The pressure of TlBr (CsCl type) as a function of biaxial strain in the plane normal to [001]

I now ask what biaxial strain in the plane normal to [001] brings the pressure of TlBr (CsCl type) to −0.51 GPa, allowing a tolerance of 0.10 GPa. To find out, I carried out a series of PBE calculations in the unnamed code. The available data are limited to the settings -3, -2, -1, +0.5 and +3 %.

I started the search at +0.5 %, where the value comes out as −0.13 GPa.

The search has so far produced a value that is too high. As stretching a crystal lowers the pressure in it, the setting to try next is +3 %. Its result is −0.75 GPa. Since the results for +0.5 % and +3 % enclose the target of −0.51 GPa and no setting lies between these two, the search cannot go further, although neither result is within the tolerance. A linear estimate puts the target at about +2.0 %. The best available setting is +3 %, with −0.75 GPa.